## Which pressure gives InSn (Cmme) the wanted volume per atom

This search sought the pressure giving InSn (Cmme) a volume per atom of 26.673 Å³, within 0.040 Å³. All runs used r2SCAN with the unnamed code. Runs were possible only at 0, 0.5, 1 and 1.5 GPa.

Run 1 was made at 1.5 GPa and gave 26.159 Å³. The last value came out too low. As pressure lowers the volume per atom, the appropriate side was clear, and 1 GPa produced 26.425 Å³.

A straight line through the two latest runs gave about 0.53 GPa for the target, so the next run was at 0.5 GPa, the closest available. It gave 26.693 Å³. The tolerance was met at this point, and the search for 26.673 Å³ was complete.